Search over thickness of a film with (110) faces for BeSe (zinc blende). Target ionisation energy: 6.054 eV within 0.020 eV. Each run is a PW91 calculation in Quantum ESPRESSO. Relaxation of the structures preceded these runs and used LDA. Calculations can be done for 3.6, 5.4, 7.2 and 9 Å and for no other settings.

At 5.4 Å, the first calculation gives 6.111 eV.

The value lies above the target. A second run at 7.2 Å should show the direction. It gives 6.053 eV.

This is close enough. The search is complete after two runs.